Using GPAW with PBE, we search for the strain along [100] under uniaxial stress that brings the minimum direct gap of HfO2 (P2_1/c) to 4.07 eV within 0.01 eV. Runs can be carried out only at -3, -1.5, 0, +1.5 and +3 %, with no intermediate settings.

Starting from 0 %, the calculation gives 4.03 eV. This is too low, and one run does not show which direction raises it. A second run at +3 % gives 3.95 eV. A linear estimate from the last two points places the target near -1.5 %. We run the closest setting, -1.5 %, and obtain 4.07 eV. No further adjustment is required, as this result meets the tolerance.

Below, the runs appear in the order in which they were made.

| strain (%) | minimum direct gap (eV) |
|---|---|
| 0 | 4.03 |
| 3 | 3.95 |
| -1.5 | 4.07 |